**Determination of the thickness of a film with (010) faces that sets the density of states near the Fermi level of CuAuSn2 (Pnnm)**

Calculations with PBEsol in GPAW determine which thickness of a film with (010) faces brings the density of states near the Fermi level of CuAuSn2 (Pnnm) to 0.428 states/eV per atom, within 0.006 states/eV per atom. Only the settings 3.6, 7.3, 10.9 and 14.6 Å are accessible to the calculations.

Run 1 is made at 14.6 Å. Result: 0.403 states/eV per atom.

Because the starting setting lies at the edge of the range and its result is too low, the remaining settings all lie on one side. Of these, 7.3 Å is run next and yields 0.510 states/eV per atom.

With the target bracketed by 7.3 Å and 14.6 Å, the setting 10.9 Å is tried next and gives 0.427 states/eV per atom.

This is within the tolerance of the target, and the search stops after three runs.